The question is at which biaxial strain in the (0001) plane the band gap of Si3Ge (R3m) equals 0.45 eV, to within 0.02 eV. It is answered by PBE calculations carried out in CP2K. Runs are available only at the following settings: 0, +1.5, +3 and +4.5 %.

Starting at 0 %, the result is 0.57 eV. Run 1 was made at an extreme setting, and its result was too high. The search therefore continues on one side only, with +1.5 %. Result: 0.55 eV. The target has not yet been reached in the direction of the last step, so the setting is moved further, to +3 %. Result: 0.45 eV. This meets the target within the tolerance, which concludes the search.